**AlP (wurtzite): matching a target mean nearest-neighbour distance by varying the pressure**

The task was to set the pressure so that AlP (wurtzite) had a mean nearest-neighbour distance of 2.3947 Å, within 0.0020 Å. Calculations with GFN1-xTB in tblite answered it. Runs were possible only at 0, 1, 2, 3 and 4 GPa.

First we tried 0 GPa. That gave 2.4065 Å.
Pressure usually brings the atoms closer together. The value so far was too high, so this fixed the side to search. We ran 1 GPa and obtained 2.3954 Å.
The target was 2.3947 Å, and this result fell within the tolerance. The search ended.